Screening crystals of space group Cm for a target transverse speed of sound

This search covers 12 crystals of space group Cm. It seeks a transverse speed of sound of 3.357 km/s (tolerance 0.200 km/s) and calculates it with PBEsol in Quantum ESPRESSO for one candidate at a time. The table gives the known mean atomic mass for every candidate.

```
candidate  mean atomic mass (u)
Al4SbAs3                     57
AlBN2                        16
AsP2N5                       26
Y2HfGeO7                     49
Cd2TeS                       96
Li4SiGeO6                    19
AlB3N4                       14
Zn3CdO4                      47
YSc2InN4                     44
BaSrHN                       60
AlGa2AsP2                    51
YSc2AlN4                     33
```

Guide for crystals of space group Cm, from earlier results: a higher mean atomic mass mostly comes with a lower transverse speed of sound.

1. AlB3N4 is run first and yields 8.033 km/s.
2. Above the target. A higher mean atomic mass is tried with Al4SbAs3 (57 u), which gives 3.063 km/s.
3. A linear estimate gives a mean atomic mass of about 54 u. The closest remaining candidate is AlGa2AsP2, at 51 u, with 3.442 km/s.

This is the crystal the search was for, and no further candidate is checked.